The question here is at which biaxial strain in the (110) plane the volume per atom of LuNi2B2C (I4/mmm) reaches 10.59 Å³, within 0.01 Å³. It is answered with r2SCAN calculations in VASP. For this question the available runs cover -1, -0.5, 0, +0.5 and +1 % only.

The search begins at 0 %, where the result is 10.43 Å³. Given that stretching a crystal usually gives it more volume, a result that is too low calls for a move toward +1 %. The run there gives 10.58 Å³. The result lies within the allowed deviation from the target, so the search ends after two runs.